Among 13 crystals that contain cobalt, I looked for one with a bulk modulus of 224 GPa (within 8 GPa), calculating the candidates one after another with optB88-vdW in SIESTA 5.4.2. For each candidate, the volume per atom is known from previous calculations and is shown below.

| candidate | volume per atom (Å³) |
|---|---|
| CoCl2 (R-3m) | 20.505 |
| FeCo (CsCl type) | 11.511 |
| FeCoNiPt (Pmmm) | 12.439 |
| TiMnCo2 (Heusler) | 12.366 |
| CoAg3 (Cu3Au type) | 16.317 |
| TiCo2Sn (Heusler) | 14.096 |
| Ti2Co (antifluorite) | 16.068 |
| CoCl2 (CdI2 type) | 20.388 |
| CoSi2 (fluorite) | 13.098 |
| CoIr (P4/mmm) | 12.670 |
| Al3Co (Cu3Au type) | 13.793 |
| AlCo3 (Cu3Au type) | 11.425 |
| CoPt3 (Cu3Au type) | 14.737 |

Earlier results for crystals that contain cobalt show that those with a larger volume per atom mostly have a lower bulk modulus, which helps guide the choice of the next candidate.

Starting with CoIr, the calculation gives 277 GPa.

That is too high, so the next candidate should have a volume per atom that is larger: CoPt3, with 14.737 Å³. It gives 223 GPa.

This is the crystal we were looking for, so the search stops here.